### Searching films with (100) faces for a given minimum direct gap

This search runs through 11 films with (100) faces one by one. It stops at a minimum direct gap of 3.2 eV, within 0.1 eV. All calculations use PBEsol in the unnamed code. Earlier calculations supply the mean nearest-neighbour distance for each candidate. The table below gives them.

```
candidate       crystal structure    film  mean nearest-neighbour distance (Å)
Sr2GaSbO6(100)               I4/m   8.3 Å                               2.0186
KNa2AsO4(100)               I-42m  11.5 Å                               1.9659
LaSbO4(100)                  Pbcn   8.1 Å                               2.0216
ZnHgSe2(100)               Pna2_1   3.6 Å                               2.4283
BeAg2SnS4(100)                I-4   5.6 Å                               2.1999
In5As4P(100)                  I-4  19.1 Å                               2.5982
ScHfTaO6(100)              P4_2nm   7.2 Å                               1.9499
Cd3SeS2(100)                 Imm2   6.3 Å                               2.4902
Al3Ga2Sb5(100)                 C2  14.6 Å                               2.6659
LaTaO4(100)                 I-4m2  10.0 Å                               2.0029
SrS3(100)                    Aea2  16.9 Å                               2.2949
```

Earlier results cover films with (100) faces. In these, the minimum direct gap is mostly smaller where the mean nearest-neighbour distance is larger. The search uses this as a guide.

The search starts with LaTaO4(100). The result is 2.8 eV. That is too low. The next candidate has a smaller mean nearest-neighbour distance: ScHfTaO6(100), at 1.9499 Å. It gives 3.5 eV. By a linear estimate, the target lies near a mean nearest-neighbour distance of 1.9726 Å. The next candidate is KNa2AsO4(100) (1.9659 Å), the closest left. It gives 3.3 eV. This crystal meets the target of 3.2 eV. The search stops.